The aim was to find which of 14 crystals of space group R-3 had a minimum direct gap of 1.097 eV, within 0.200 eV. The minimum direct gap was calculated with r2SCAN in VASP for one candidate at a time. These calculations were performed on structures relaxed in advance with PBEsol. For all candidates, the mean atomic mass was available beforehand. The values are listed below.

| candidate | mean atomic mass (u) |
|---|---|
| KNbO3 | 36.00 |
| Li16Ta2N8O | 22.26 |
| Li8HfO6 | 22.00 |
| La2ZrZnO6 | 53.04 |
| Ag6TeO6 | 66.99 |
| BaZrB2O6 | 34.62 |
| CuBiC2O6 | 39.25 |
| SiPbB2O6 | 35.29 |
| ScInO3 | 41.55 |
| Ba2Zr2Ti3O12 | 41.72 |
| MnGeO3 | 35.11 |
| AgNbO3 | 49.75 |
| SnPbB2O6 | 44.35 |
| CaMgC2O6 | 18.44 |

For crystals of space group R-3, previous results indicated that the mean atomic mass and the minimum direct gap mostly moved in opposite directions, those with a higher mean atomic mass having a smaller minimum direct gap. This informed the selection.

For La2ZrZnO6, the first candidate, the calculated minimum direct gap was 4.322 eV. To lower the result, a candidate with a higher mean atomic mass was selected, namely Ag6TeO6 (66.99 u). It gave 0.997 eV. This crystal matched the target of 1.097 eV, and the search ended after two runs.